Among 10 crystals that contain silicon, I looked for one with a density of 4.99 g/cm³, within 0.20 g/cm³, calculating the density with PBEsol in the unnamed code for one candidate at a time. The table below lists the mean atomic mass of each candidate, which was known beforehand:

```json
[
  {"candidate": "Ti4In2SiO (P-3m1)", "mean atomic mass (u)": 58.15},
  {"candidate": "WSi2C3 (P3m1)", "mean atomic mass (u)": 46.01},
  {"candidate": "Ru4Si3Pb (R3)", "mean atomic mass (u)": 86.97},
  {"candidate": "Ni2Pd2SiGe (P-6m2)", "mean atomic mass (u)": 71.82},
  {"candidate": "Li4Cd2SiGeO8 (Pm)", "mean atomic mass (u)": 30.08},
  {"candidate": "Mg3ZnSi4N8 (P1)", "mean atomic mass (u)": 22.67},
  {"candidate": "Hf3SiGe2Sn2O16 (Pmm2)", "mean atomic mass (u)": 50.09},
  {"candidate": "Si3Ge5Sn2 (R3m)", "mean atomic mass (u)": 68.48},
  {"candidate": "Si8GeSn3 (P1)", "mean atomic mass (u)": 54.45},
  {"candidate": "Pd4SiGe3 (P2_1/m)", "mean atomic mass (u)": 83.96}
]
```

Among crystals that contain silicon, a higher mean atomic mass has mostly gone together with a higher density in earlier results, and this guided the search. The first calculation, for Hf3SiGe2Sn2O16, gave 7.50 g/cm³. That is too high, so I took a crystal with a lower mean atomic mass next: Li4Cd2SiGeO8, with a mean atomic mass of 30.08 u. It gave 4.42 g/cm³. This value is too low. A higher mean atomic mass was called for, so I chose WSi2C3, at 46.01 u, which gave 6.87 g/cm³. I regret that the search ended without finding a crystal that meets the requirement. By the rule that guided it and by the results obtained, the mean atomic mass of the wanted crystal should fall between 30.08 u and 46.01 u. No untried candidate lies in that interval. Of all the crystals computed, Li4Cd2SiGeO8 came closest, with 4.42 g/cm³.